We look for the biaxial strain in the (001) plane that gives SiGeN2O (Cm) a mean nearest-neighbour distance of 1.735 Å, within 0.002 Å. Each run is a PET-OMat-S calculation in UPET 0.3.1. Pick the setting from this list: -1.5, 0, +1.5 and +3 %. Other values cannot be run.

Run 1 is at 0 %. We get 1.720 Å. With +3 % we get 1.738 Å. We chose this setting because the last value was too low and stretching a crystal usually moves its atoms apart. The results at 0 % and +3 % bracket the target. Next we run at +1.5 %, between the two. It gives 1.729 Å. The target 1.735 Å lies between the results for +1.5 % and +3 %. These two settings are neighbours. Neither result is within the tolerance. The closest is +3 %, with 1.738 Å. A straight line between the two results reaches the target at about +2.5 %.